Calculations with PBE in Quantum ESPRESSO 7.5 determine the biaxial strain in the (001) plane at which SnP (I4mm) has a mean nearest-neighbour distance of 2.627 Å, to within 0.001 Å. The available settings are limited to -3, -2, -1 and 0 %.

Run 1 at 0 % yields 2.636 Å. The last result was too high. Given that stretching a crystal usually moves its atoms apart, -1 % is chosen next. It yields 2.632 Å.

A straight line through the last two runs reaches the target at about -2.3 %. The nearest available setting, -2 %, gives 2.629 Å. From a straight line through the two latest results, the target is expected near -2.7 %. At -3 %, the nearest setting available, the result is 2.627 Å. The target was 2.627 Å. This result is within tolerance, and the search stops here.

All runs described above are listed below in the order performed.

```json
[
  {"strain (%)": 0, "mean nearest-neighbour distance (Å)": 2.636},
  {"strain (%)": -1, "mean nearest-neighbour distance (Å)": 2.632},
  {"strain (%)": -2, "mean nearest-neighbour distance (Å)": 2.629},
  {"strain (%)": -3, "mean nearest-neighbour distance (Å)": 2.627}
]
```